The aim was to identify which of 10 films that contain iron had a maximum atomic spin moment of 3.24 μB within 0.04 μB. Candidates were calculated one after the other with WC in SIESTA 5.4.2. The geometries were taken from an earlier relaxation with PBE.

The following table lists the candidates together with their density of states near the Fermi level, taken from earlier calculations.

```
candidate        crystal structure                    film  DOS within 0.2 eV of the Fermi level (states/eV per atom)
Fe2NiPt(110)                  Pmmm                   4.3 Å                                                        1.1
FeCo2Pt3(010)                 C2/m                   5.7 Å                                                        1.4
FeNiB2(010)                   Amm2                   8.7 Å                                                        0.5
ZnFeNiSn(110)                 P4mm                   4.3 Å                                                        0.8
TiFeSb4(100)                  I422                  13.3 Å                                                        0.6
FeCoB2(100)                 Pmn2_1                   9.0 Å                                                        0.6
MnFe2CoNi2(001)               P2/m                  12.2 Å                                                        0.7
Fe3Ni2(001)                   C2/m                  16.5 Å                                                        0.9
Mn2Fe3B5(010)                    –  7 Å, Mn at the surface                                                        0.7
Fe2TeSe(11-20)               P-6m2                   8.0 Å                                                        1.3
```

Candidates were chosen according to earlier findings for films that contain iron, in which a higher density of states near the Fermi level mostly accompanied a larger maximum atomic spin moment.

The first candidate was Mn2Fe3B5(010), with a calculated maximum atomic spin moment of 2.68 μB. As the result was too low, Fe2NiPt(110) followed, with a higher density of states near the Fermi level of 1.1 states/eV per atom. It gave 2.96 μB. Since the value fell short of the target, the next candidate was chosen with a higher density of states near the Fermi level. The calculation for Fe2TeSe(11-20) (1.3 states/eV per atom) yielded 3.22 μB. This value fell within the tolerance, so the crystal was accepted and the search was concluded.